Sought: the biaxial strain in the (010) plane that gives Lu2CoRu5B4 (Cmmm) a mean nearest-neighbour distance of 2.2472 Å, within 0.0020 Å. All runs were made with PET-OMAD-S in UPET. No settings other than -1, 0, +1 and +2 % were considered in the calculations.

The value obtained in the first run, at 0 %, is 2.2571 Å.
The next run used -1 %, which gave 2.2483 Å. This setting was chosen on the side indicated by physics, since stretching a crystal usually moves its atoms apart and the preceding value was too high.
This value lies within the tolerance, so the search was concluded after two runs.